The aim is the pressure at which the density of LiAg3H4F8 (R-3m) comes to 4.574 g/cm³, within 0.020 g/cm³. The runs use PBEsol in VASP. Only the settings 0, 1.5, 3 and 6 GPa can be computed.

The first run, at 0 GPa, gives 4.085 g/cm³. The current value is too low, and pressure raises the density. This points to 3 GPa as the next setting. It gives 4.351 g/cm³. By a linear estimate the target lies at about 5.5 GPa. The run at 6 GPa, the nearest setting, gives 4.580 g/cm³. The value falls within the tolerance, and no further runs are needed.